Which of the 11 crystals that contain cadmium has an effective electron mass of 0.236 mₑ, give or take 0.008 mₑ? I checked one candidate at a time with r2SCAN calculations in GPAW 26.7.0. Earlier calculations already give the band gap of every candidate, listed below.

```json
[
  {"candidate": "Mg2ZnCdSe2S2", "structure": "C2/m", "band gap (eV)": 1.114},
  {"candidate": "Ga2CdS4", "structure": "I-4", "band gap (eV)": 2.753},
  {"candidate": "Cd2SeS", "structure": "R3m", "band gap (eV)": 1.123},
  {"candidate": "ZnCdSi2O6", "structure": "R3", "band gap (eV)": 3.668},
  {"candidate": "Al3GaCd2Se8", "structure": "C2", "band gap (eV)": 2.346},
  {"candidate": "Mg2Cd2HgTeSe4", "structure": "C2", "band gap (eV)": 1.437},
  {"candidate": "Cd10Te3Se5S2", "structure": "Pm", "band gap (eV)": 0.719},
  {"candidate": "Mg3Zn2Cd5Se4S6", "structure": "P1", "band gap (eV)": 1.818},
  {"candidate": "Cd4TeSeS2", "structure": "Cm", "band gap (eV)": 0.882},
  {"candidate": "MgCdHgTe3", "structure": "P3m1", "band gap (eV)": 0.789},
  {"candidate": "ZnCd2HgS4", "structure": "P3m1", "band gap (eV)": 1.095}
]
```

To choose, I relied on what earlier results show for crystals that contain cadmium: where the band gap is larger, the effective electron mass is mostly larger too.

First up was Cd4TeSeS2, with a result of 0.119 mₑ.

With the result too low, Al3GaCd2Se8 came next because of its larger band gap (2.346 eV). It gave 0.198 mₑ.

The last two results, joined by a straight line, point to a band gap of about 3.050 eV. Among those left, Ga2CdS4 is closest with 2.753 eV. Its result was 0.235 mₑ.

That puts it within the tolerance, so I stopped the search with this crystal.